At what share of Ba replaced by Sr does the mean nearest-neighbour distance of Ba6GaBiO2 (P4/mmm) equal 2.847 Å to within 0.008 Å? This is determined by PBE calculations in the unnamed plane-wave code. Runs can be performed at 0, 16.7, 50, 83.3 and 100 %, and at no other setting.

A first calculation at 100 % returns 2.784 Å. With 50 %, the next run gives 2.842 Å. This setting was chosen because the first run, made at the outermost available setting, gave a value below the target, which leaves settings on one side only. The result lies within the tolerance, so the search ends here.